The aim is to establish, by PBEsol calculations in the unnamed plane-wave code, the share of As replaced by Sb at which the lattice parameter b of AlGa3In2As6 (Cm) equals 4.079 Å to within 0.020 Å. Calculations can only be run at the following settings: 0, 16.7, 66.7, 83.3 and 100 %.

At 83.3 % the result is 4.355 Å. That is too high. To establish the direction, a second run at 66.7 % was made, giving 4.301 Å. The change was in the right direction but insufficient, so we went on to 16.7 %, which gives 4.140 Å. Moving the right way, but not far enough: the search continued to 0 %, giving 4.091 Å. That lies within tolerance, and no further runs are needed.

All calculations referred to above are set out below in the order performed.

```
share replaced (%)  b (Å)
83.3                4.355
66.7                4.301
16.7                4.140
0                   4.091
```